### Screening crystals of three elements by Young's modulus

Calculations with SevenNet-0 in SevenNet, made for one candidate at a time, are to find which of 12 crystals of three elements has a Young's modulus of 72.0 GPa, within 8.0 GPa.

For each candidate the mean nearest-neighbour distance is already known from earlier work of this kind and appears in the table that follows.

```
candidate          mean nearest-neighbour distance (Å)
FeCo4Ni (P3m1)                                    2.45
CoNi2Pt (Pmm2)                                    2.53
Mg3Zr2O7 (Cmc2_1)                                 2.04
Si2P2O (Cmc2_1)                                   1.92
TaSi3C4 (P3m1)                                    1.91
GaIn2Sb3 (P3m1)                                   2.79
Ga2AuPb2 (Aea2)                                   2.84
AlCoAg (P3m1)                                     2.54
TiTa5C6 (C2/m)                                    2.21
Mo2SiC (Pmn2_1)                                   2.22
ScTaO4 (Cmmm)                                     2.01
Fe2Ni9Pt (P-3m1)                                  2.48
```

Earlier results for crystals of three elements show that those with a larger mean nearest-neighbour distance mostly have a lower Young's modulus. This relation guides the choice among the candidates.

The search starts with CoNi2Pt, which gives 190.6 GPa. This is too high, so a crystal with a larger mean nearest-neighbour distance comes next: Ga2AuPb2, with a mean nearest-neighbour distance of 2.84 Å. It gives 15.1 GPa. The last two results, joined by a straight line, point to a mean nearest-neighbour distance of about 2.74 Å. The next candidate is GaIn2Sb3, whose mean nearest-neighbour distance of 2.79 Å comes closest, and it gives 34.2 GPa. The value falls short of the target, so the search moves to a smaller mean nearest-neighbour distance, taking AlCoAg (2.54 Å). Its result is 71.0 GPa. The value matches 72.0 GPa within the tolerance, so this is the crystal sought.